At which biaxial strain in the (0001) plane does the density of GaInSbAs (R3m) come to 5.33 g/cm³, within 0.02 g/cm³? This is determined here by calculations with PBE+D3(BJ), carried out in VASP 6.6.1. Runs can be performed at 0, +1.2, +2.4 and +3.6 %, and at no settings in between.

A first calculation at 0 % returns 5.48 g/cm³.

At this point the result is too high. It is known that stretching a crystal usually lowers its density. This points the search toward +1.2 %, where the value is 5.39 g/cm³.

A straight line through the last two runs reaches the target at about +2.0 %. The nearest available setting is +2.4 %, which gives 5.30 g/cm³.

Both neighbouring settings, +1.2 % and +2.4 %, miss the tolerance, although the target of 5.33 g/cm³ lies between their results. The search therefore reports +2.4 % as the closest, with 5.30 g/cm³. Interpolating linearly between the two results gives an estimate of about +2.0 %.

Each run mentioned above appears in the table that follows, in the order in which it was performed.

| strain (%) | density (g/cm³) |
|---|---|
| 0 | 5.48 |
| 1.2 | 5.39 |
| 2.4 | 5.30 |